Target: a mean nearest-neighbour distance of 2.452 Å for MgZnSe2 (R3m), within 0.001 Å. Calculations with LDA in GPAW search over biaxial strain in the (0001) plane. The search is limited to runs at -0.75, 0, +0.75 and +1.5 %.

Starting at 0 % gives 2.440 Å. The current value is too low. As stretching a crystal usually moves its atoms apart, the search steps to +0.75 % and obtains 2.446 Å.

The last two runs, joined by a straight line, point to about +1.50 %. +1.5 % is the closest available and gives 2.452 Å. That is close enough to 2.452 Å, within tolerance, so no further run is made.

The runs above, in sequence:

| strain (%) | mean nearest-neighbour distance (Å) |
|---|---|
| 0 | 2.440 |
| 0.75 | 2.446 |
| 1.5 | 2.452 |